# Selection of a crystal with a given formation energy from crystals that contain hafnium

This search determines which of 12 crystals that contain hafnium reaches a formation energy of -1.032 eV/atom within 0.100 eV/atom. The formation energy is obtained with PBE in VASP 6.6.1, for one candidate per run.

For each candidate, the mean nearest-neighbour distance from earlier calculations is as follows.

| candidate | structure | mean nearest-neighbour distance (Å) |
|---|---|---|
| Hf2TaVSi4 | Pmmm | 2.6016 |
| HfNbO4 | I4_1/amd | 2.1765 |
| BaSr2Hf4PbO12 | I4/mmm | 2.2404 |
| HfPbO3 | I4/m | 2.0296 |
| HfNbPb2O6 | Pmm2 | 2.1454 |
| RbLaHf2O6 | Amm2 | 2.2013 |
| HfAlSiC | R3m | 2.3118 |
| HfGeO4 | Pmmm | 1.9831 |
| ZrHf2V | Imm2 | 2.8075 |
| HfTaV2N4 | P3m1 | 2.1349 |
| HfNb2C3 | C2/m | 2.2568 |
| HfTi6C7 | R-3m | 2.1861 |

Selection rule, valid for crystals that contain hafnium: a larger mean nearest-neighbour distance mostly indicates a higher formation energy, according to earlier results.

For BaSr2Hf4PbO12, the first crystal calculated, the formation energy comes out as -3.181 eV/atom. Below target. Selecting a larger mean nearest-neighbour distance: ZrHf2V, mean nearest-neighbour distance 2.8075 Å, result 0.135 eV/atom. A straight line through the last two results puts the target at a mean nearest-neighbour distance of about 2.6079 Å. Of the remaining candidates, Hf2TaVSi4 (2.6016 Å) comes nearest. It gives -0.312 eV/atom. Assuming a linear relation between the last two points gives 2.2699 Å. The remaining candidate closest to this in mean nearest-neighbour distance is HfNb2C3 (2.2568 Å). Its value is -0.766 eV/atom. The search ends here without a candidate. According to the rule that guided it and the values computed so far, the wanted crystal would have a mean nearest-neighbour distance from 2.2404 Å to 2.2568 Å, and none of the candidates not yet computed lies in that interval. Of the crystals computed, HfNb2C3 came closest, at -0.766 eV/atom.